Choosing the biaxial strain in the (001) plane for a desired band gap in Ag2S (Cmcm)

The band gap of Ag2S (Cmcm) depends on the biaxial strain in the (001) plane, and the task is to find the setting at which it equals 2.20 eV within 0.01 eV. All calculations use HSE06 in VASP. All structures entering these calculations had previously been relaxed with PBEsol. For this question, the available settings are -1.5, -1, -0.5 and 0 %. Runs at any setting in between cannot be made.

Starting at 0 %, the calculation returns 2.16 eV. With the first run at an extreme setting and its value too low, all remaining choices lay on one side. Of these, -1 % was taken next. Its result was 2.23 eV. A straight line through the last two results reaches the target at about -0.57 %. The nearest available setting is -0.5 %, which gives 2.20 eV. This is within the tolerance, and the search ends here after three runs.